To find the pressure that brings the minimum direct gap of InAlN2 (P3m1) to 2.140 eV (within 0.020 eV), I ran a series of G0W0@PBE calculations with VASP. Before these calculations, the structures had been relaxed with a different method, PBEsol. You can't pick an arbitrary value here. Runs are possible only at 0, 5, 10, 15 and 20 GPa.

At 0 GPa the result is 1.895 eV. Too low on the first try, and that try was already at one end of the range. So the remaining candidates all lie on one side, and the next run uses 5 GPa, giving 2.027 eV.

A straight line through the last two runs reaches the target at about 9.3 GPa. The nearest available setting is 10 GPa, which gives 2.135 eV. That is within the tolerance, so the search stops here.